We search 9 crystals that contain caesium for a band gap of 5.71 eV, allowing 0.10 eV. The candidates are calculated one after another with G0W0@PBE, using VASP 6.6.1. The crystal structures were relaxed beforehand with PBE. For all candidates, the mean atomic mass is known in advance:

\begin{tabular}{lr}
\hline
candidate & mean atomic mass (u) \\
\hline
CsNaF2 (P4/mmm) & 48 \\
CsKF2 (P4/mmm) & 53 \\
CsRbF2 (P4/mmm) & 64 \\
Cs5ICl4 (P4/mmm) & 93 \\
Cs2PtCl6 (Fm-3m) & 75 \\
CsSbF6 (R-3) & 46 \\
CsAu3O2 (P-3m1) & 126 \\
Cs2IBr (P4/mmm) & 118 \\
CsBiF6 (R-3) & 57 \\
\hline
\end{tabular}

Among crystals that contain caesium, a higher mean atomic mass mostly goes with a smaller band gap, according to earlier results. We use this to choose the next candidate.

1. Our first choice is CsKF2, and its band gap is 8.05 eV.
2. Since the value is too high, we choose Cs5ICl4, whose mean atomic mass is higher, at 93 u. Its result is 6.32 eV.
3. The result is above the target. We therefore turn to a crystal with a higher mean atomic mass, namely Cs2IBr (118 u), and obtain 5.76 eV.

This crystal meets the target of 5.71 eV within the tolerance, so it is the one we wanted.